Finding the strain along [110] under uniaxial stress at which Ba2SnPbO6 (P4/mmm) reaches a target transverse strain

Calculations at the PBEsol level in VASP were used to locate the strain along [110] under uniaxial stress at which Ba2SnPbO6 (P4/mmm) attains a transverse strain of 0.11 %, to within 0.02 %. Runs can be carried out only at -1, -0.5, +0.5 and +1 %, with no intermediate settings.

Starting at +1 %, we obtain -0.21 %. With the current value too low, the choice of the next setting follows from the fact that a crystal that is stretched in one direction usually shrinks across it. Accordingly, +0.5 % is calculated next and yields -0.11 %. From a straight line through the last two points, the target should lie at roughly -0.60 %. The run at -0.5 %, the nearest setting available, yields 0.11 %. Since this is within the tolerance, the search is complete after three runs.